The aim is to find the share of Si replaced by Pb that brings the maximum zone-centre vibration frequency of SiGe (zinc blende) to 338.60 cm⁻¹ within 8.00 cm⁻¹, using PBE calculations performed in GPAW. The available runs are restricted to the settings 0, 25, 50, 75 and 100 %.

The initial run is made at 75 % and gives 308.03 cm⁻¹. As the value is too low and its dependence on the setting is not yet known, the next run is placed at 25 %. It gives 362.89 cm⁻¹. A straight line through the last two runs reaches the target at about 47 %. The nearest available setting is 50 %, which gives 342.48 cm⁻¹. The run at 50 % gives 342.48 cm⁻¹ and thus meets the target of 338.60 cm⁻¹, after three runs.